## Selecting a crystal from crystals of space group P-4m2 by its band gap

The task is to find, among 9 crystals of space group P-4m2, a crystal with a band gap of 1.099 eV to within 0.100 eV. Each candidate is calculated in turn with WC in FLEUR MaX-R8.1. All structures had previously been relaxed with LDA, a different method from the one used for the properties.

For each candidate, the mean atomic mass is already available, as shown in the following table.

| candidate | mean atomic mass (u) |
|---|---|
| ZrHfO4 | 55.6 |
| GaAlAs2 | 61.6 |
| GaAlN2 | 31.2 |
| GaAlP2 | 39.7 |
| GaAlSb2 | 85.1 |
| YNbO4 | 41.0 |
| CdPbS2 | 95.9 |
| LuTaO4 | 70.0 |
| CdHgS2 | 94.3 |

Among crystals of space group P-4m2, a higher mean atomic mass has mostly gone with a smaller band gap in earlier results, which helped direct the search.

For the first candidate, YNbO4, the calculation gives 1.735 eV.

Since the result lies above the target, we turn to a crystal with a higher mean atomic mass, namely ZrHfO4 (55.6 u), which yields 4.208 eV.

Against the rule of thumb, the step to ZrHfO4 moved the result away from the target. The mean atomic mass is therefore not all that matters, and we carry on. With the result too high, the search moves to CdPbS2, whose mean atomic mass of 95.9 u is higher, and obtains 1.023 eV.

Its value matches the target of 1.099 eV within the tolerance, so this crystal is the one the search was looking for.